Which biaxial strain in the (0001) plane gives Ti2CN (R-3m) a Fermi velocity of 5.891 ×10⁵ m/s, within 0.010 ×10⁵ m/s? To find out, we ran LDA calculations in FLEUR MaX-R8.1 at several settings. The crystal structures used here had been relaxed beforehand with PBEsol. We were able to run the calculations at 0, +1, +2 and +3 %, and at no other settings.

We begin at +1 %, which yields 5.984 ×10⁵ m/s. The first value is too high. A run at +3 % is needed to establish the direction, and it gives 5.806 ×10⁵ m/s.

From a straight line through the latest two values, the target falls at roughly +2.0 %. Running the nearest setting, +2 %, gives 5.895 ×10⁵ m/s. The result is close enough to the target of 5.891 ×10⁵ m/s, and the search stops after three runs.